### Finding the thickness of a film with (10-11) faces that gives MgSiO3 (R-3) a set band gap

Search over thickness of a film with (10-11) faces for MgSiO3 (R-3): the band gap should come to 3.27 eV within 0.03 eV. Calculations: PBE+D3(BJ), VASP. All geometries come from a prior relaxation with LDA. Only the settings 3.9, 7.8, 11.7 and 15.6 Å are open for runs.

First run at 11.7 Å: 3.42 eV. Too high. One run does not show which way to go, so a second run is made at 15.6 Å: 3.45 eV. The step went the wrong way, so the next run is at 7.8 Å. Result: 3.28 eV. This meets the target within the tolerance, and no further runs are needed.

The table gives every run in the order it was carried out.

| thickness (Å) | band gap (eV) |
|---|---|
| 11.7 | 3.42 |
| 15.6 | 3.45 |
| 7.8 | 3.28 |